The task in this entry is to find, among 16 crystals that contain tin, one whose density is 4.69 g/cm³ within 0.20 g/cm³. Each candidate is calculated separately with PET-MAD-S 1.6 in UPET. Known beforehand is the mean atomic mass of each candidate. It is listed here.

<table>
<tr><th>candidate</th><th>structure</th><th>mean atomic mass (u)</th></tr>
<tr><td>Nb8Ni2SiSn</td><td>P422</td><td>83.95</td></tr>
<tr><td>Ag3Pd3Sn2</td><td>R3m</td><td>110.04</td></tr>
<tr><td>SiSnPb</td><td>Pm</td><td>118.00</td></tr>
<tr><td>Si4GeSn3</td><td>R3m</td><td>67.64</td></tr>
<tr><td>CuAgSn</td><td>I4/mmm</td><td>96.71</td></tr>
<tr><td>SiGeSn</td><td>P3m1</td><td>73.14</td></tr>
<tr><td>Ge2Sn3</td><td>R-3m</td><td>100.28</td></tr>
<tr><td>HgSn2Te2Se</td><td>P-3m1</td><td>128.70</td></tr>
<tr><td>Si5Sn3C4</td><td>Pm</td><td>45.38</td></tr>
<tr><td>Ag2SiSn</td><td>Pmn2_1</td><td>90.63</td></tr>
<tr><td>Sn4Te3SeS4</td><td>R3m</td><td>88.74</td></tr>
<tr><td>Ni2Cu3AgSn2</td><td>Amm2</td><td>81.66</td></tr>
<tr><td>YCdSn2</td><td>Amm2</td><td>109.68</td></tr>
<tr><td>YInMoSnS8</td><td>I-4m2</td><td>56.24</td></tr>
<tr><td>MgCd2SnO4</td><td>P4mm</td><td>53.98</td></tr>
<tr><td>Zn3Sn2Te5</td><td>C2/m</td><td>107.16</td></tr>
</table>

For crystals that contain tin, earlier results show that a higher density mostly comes with a higher mean atomic mass. This guides my choice among the candidates.

A first calculation, for Ag2SiSn, gives a density of 7.56 g/cm³. Since the result lies above the target, I choose a candidate with a lower mean atomic mass. It is MgCd2SnO4 (53.98 u), and the result is 6.11 g/cm³. Too high. I therefore pick Si5Sn3C4, whose mean atomic mass is lower at 45.38 u, and obtain 4.68 g/cm³. This is the crystal I was looking for.